Candidate by candidate, PET-MAD-S 1.6+D3(BJ) calculations in UPET 0.3.1 test 12 crystals of three elements for a maximum zone-centre phonon frequency without LO shift within 20.00 cm⁻¹ of 436.61 cm⁻¹. Earlier calculations already give the mean nearest-neighbour distance of each candidate, listed below.

```
candidate,mean nearest-neighbour distance (Å)
YGa2N3 (P3m1),1.98
MoAsBr (R3m),2.56
Sb4Te3S3 (Cm),2.76
Cd7Se3S4 (R3m),2.56
In2AsP (R3m),2.57
Bi4TeSe5 (Cm),2.91
Co2SiGe (P2_1),2.30
Ga3In2N5 (I-4m2),2.00
TaNbN2 (Imm2),2.21
HfPtGe (half-Heusler),2.64
Al2SeS (P3m1),2.38
Cs2PdBr6 (Fm-3m),2.77
```

In earlier results for crystals of three elements, candidates whose mean nearest-neighbour distance is larger mostly have a maximum zone-centre phonon frequency without LO shift that is lower. This guides which one the search tries.

The search starts with Sb4Te3S3. Its maximum zone-centre phonon frequency without LO shift is 258.75 cm⁻¹. The result falls short. The next candidate, MoAsBr, has a smaller mean nearest-neighbour distance of 2.56 Å and yields 315.68 cm⁻¹. A linear estimate places the target at a mean nearest-neighbour distance of about 2.14 Å. The candidate nearest to that is TaNbN2, at 2.21 Å, and it gives 638.73 cm⁻¹. A linear estimate from the last two results points to a mean nearest-neighbour distance near 2.43 Å. The closest candidate left is Al2SeS, at 2.38 Å, which yields 456.29 cm⁻¹. This is the crystal the search is after, found after four runs.